# Pressure of Hf (diamond) as a function of volume per atom

The volume per atom is sought at which Hf (diamond) has a pressure of 1.1 GPa, with a tolerance of 0.2 GPa. Calculations with RPBE in VASP decide the question. Calculations are available only at the following settings: 33.872, 35.345, 36.817 and 38.29 Å³.

Starting at 36.817 Å³, the result is -0.2 GPa.
The current result is too low, and a smaller volume means a higher pressure. The search therefore moves to 35.345 Å³. Result: 1.0 GPa.
With this result the target of 1.1 GPa is reached within the tolerance, and the search stops.